At which pressure does the maximum atomic spin moment of MnS (NiAs type) reach 3.83 μB, within 0.08 μB? Calculations with LDA in CP2K answer this. Before these calculations, each structure was relaxed with PBE. Runs are possible only at 0, 5, 10, 15 and 20 GPa.

The first run, at 0 GPa, gives 4.23 μB. The first run used an end of the available range and gave a value above the target. Only settings on one side remain, so 10 GPa is run next. It gives 3.13 μB. The linear estimate from the last two runs is about 3.6 GPa. The next run uses the nearest available setting, 5 GPa, and gives 3.83 μB. This is within the tolerance, so the search ends.

For reference, the runs described above are listed below in the order they were carried out.

```
pressure (GPa)  max. spin moment of an atom (μB)
0                                           4.23
10                                          3.13
5                                           3.83
```